Using PBEsol in Quantum ESPRESSO, we determined the strain along [110] under uniaxial stress required for the phonon-limited electron mobility at 300 K along the stress of GaAs (zinc blende) to equal 8597 cm²/(V s) within 50 cm²/(V s). Mobilities combine HSE06 bands (VASP) with GGA electron–phonon couplings (Quantum ESPRESSO). Runs are available at -2.4, -1.2, 0, +1.2 and +2.4 % and at no other settings.

We began at +2.4 %, which yielded 9705 cm²/(V s). An extreme setting was used for the first run, and its value exceeded the target. The remaining candidates therefore all lay to one side of it. Moving to 0 % gave 9124 cm²/(V s). From a linear estimate through the last two runs, the target should be reached at roughly −2.2 %. At −2.4 %, the closest accessible setting, the value was 8630 cm²/(V s). The result is within the tolerance, and no further runs were needed. In total the search took three runs.

The following table gathers every run mentioned in this section, arranged in the order in which each was made.

```
strain (%)  phonon-limited electron mobility at 300 K along the stress (cm²/(V s))
2.4                                                                           9705
0                                                                             9124
−2.4                                                                          8630
```